We seek the biaxial strain in the (0001) plane at which Na2TaNbO6 (R3) has a minimum direct gap of 2.752 eV. A deviation of 0.010 eV is accepted. The minimum direct gap is calculated with PBE, using GPAW. Runs are possible at -1, 0, +1 and +2 %, and at no other setting.

At 0 %, the starting point, the value is 2.772 eV.

The value is too high, but one run gives no direction. A further run at +1 % is needed. It yields 2.720 eV. The settings 0 % and +1 % are neighbours, and the target of 2.752 eV lies between their results. Neither result is within the tolerance. The closest is 0 %, with 2.772 eV. A straight line between the two results reaches the target at about +0.4 %.